**Identification among films that contain magnesium of a crystal with a given band gap**

Which of 14 films that contain magnesium has a band gap of 0.5 eV, to within 0.1 eV? Candidates are calculated one after another with PBE in VASP 6.6.1. The table below shows the mean nearest-neighbour distance of each candidate, as obtained in earlier calculations.

| candidate | crystal structure | film | mean nearest-neighbour distance (Å) |
|---|---|---|---|
| Mg4ZnS5(100) | C2/m | 10.6 Å | 2.4059 |
| Mg3Zn2Sn3O8(100) | – | 8 Å, Sn at the surface | 2.0803 |
| Mg2PCl(11-20) | P3m1 | 5.9 Å | 2.4814 |
| MgCd3Te2Se2(11-20) | P3m1 | 9.0 Å | 2.6723 |
| MgTe2(111) | Pa-3 | 12.3 Å | 2.8274 |
| Mg5Au(10-10) | R32 | 4.6 Å | 2.7982 |
| Mg2Zn(101) | I4/mmm | 12.4 Å | 2.8567 |
| MgSiN2(11-20) | P3m1 | 4.7 Å | 1.7742 |
| MgF2(100) | rutile | 9.4 Å | 1.9685 |
| MgTaNbO6(100) | P4_2nm | 7.2 Å | 1.9186 |
| SrMg2N2(11-20) | P-3m1 | 3.6 Å | 2.1122 |
| MgAl4(10-11) | R-3m | 10.1 Å | 2.7667 |
| MgGeO3(100) | C2/m | 11.6 Å | 1.8822 |
| MgTiO3(100) | C2/m | 19.0 Å | 1.8708 |

For films that contain magnesium, previous results show a tendency for the band gap to be smaller where the mean nearest-neighbour distance is larger. This is used to guide the search. The initial calculation, for MgGeO3(100), returns 1.7 eV. Too high, so SrMg2N2(11-20) is tried next, with a larger mean nearest-neighbour distance of 2.1122 Å. Its result is 0.5 eV. This crystal therefore meets the target of 0.5 eV within the tolerance and is the one sought.